This search covers 11 crystals of 5 elements. The aim is a shear modulus of 33.26 GPa, within 3.00 GPa, calculated with PET-OMAD-S in UPET 0.3.1, one crystal after another.

The table lists the volume per atom of every candidate, taken from earlier calculations.

```
candidate       structure  volume per atom (Å³)
Cs2SnPbBrCl5       P4/mmm                35.215
Ba2SrAl3Ge3H3          R3                20.102
Al4GaIn5Sb8As2         C2                30.302
Al3Ga5InSb3As6       P31m                25.228
TaNb3BiAsP2            Pm                17.663
TiRuMo2CN            Pmm2                11.702
NaBeAgSnSe4           I-4                24.707
Al2In2SbAs2P           C2                26.047
MgZnSi2Sb2As2          C2                25.265
Zr2Hf2Si4SeS3        I4mm                16.739
GaInB6P4N4             Cm                11.595
```

Within crystals of 5 elements, earlier results show that a larger volume per atom mostly means a lower shear modulus. The search relies on this rule for these crystals only.

First candidate: Zr2Hf2Si4SeS3. Its shear modulus comes out at 82.89 GPa.

The result lies above the target. Next is Al2In2SbAs2P, whose volume per atom is larger (26.047 Å³), and it yields 28.51 GPa.

From the last two results, a straight line places the target at a volume per atom of about 25.234 Å³. Al3Ga5InSb3As6, with 25.228 Å³, lies closest and yields 30.51 GPa.

That matches 33.26 GPa, and the search ends with this crystal after three runs.